Density of H4C8N (P-1) as a function of pressure

The target is a density of 1.54 g/cm³ for H4C8N (P-1), within 0.01 g/cm³. To find the pressure that gives it, runs with r2SCAN+D3(BJ) in the unnamed plane-wave code were made. For this search, the permitted settings are 0, 1, 2 and 3 GPa and no others.

At 3 GPa, the first run gives 1.66 g/cm³. It is known that pressure raises the density. As the current value is too high, the next setting is 1 GPa, and it gives 1.54 g/cm³. With this, the search is complete after two runs.